We sought the pressure at which the shortest interatomic distance of Ni3Sn (P6_3/mmc) reaches 2.469 Å to within 0.002 Å, using PBEsol calculations in the unnamed plane-wave code. Runs are available at -2, -1, 0, 0.3, 0.7, 1.5, 3, 5 and 10 GPa and at no other settings.

The first calculation, at 0 GPa, gave 2.503 Å.
The value obtained so far was too high. Since pressure usually brings the atoms closer together, the next run used 3 GPa, which gave 2.493 Å.
The last two results, joined by a straight line, point to about 10.20 GPa. A calculation at the nearest available setting, 10 GPa, gave 2.470 Å.
With this value inside the tolerance, the search was concluded.